Goal of this search: a mean nearest-neighbour distance of 2.4392 Å for ZnSe (P6_3mc), with a tolerance of 0.0007 Å. The setting varied is strain along [1-100] under uniaxial stress. Calculations use PBEsol in GPAW. We may pick from -1.5, 0, +1.5 and +3 %. No other setting can be run.

The search begins at 0 %, with a result of 2.4373 Å. We know that stretching a crystal usually moves its atoms apart. The current value is too low. This points to +1.5 % as the next setting. The result is 2.4395 Å. Close enough. The target of 2.4392 Å is reached, and the search ends after two runs.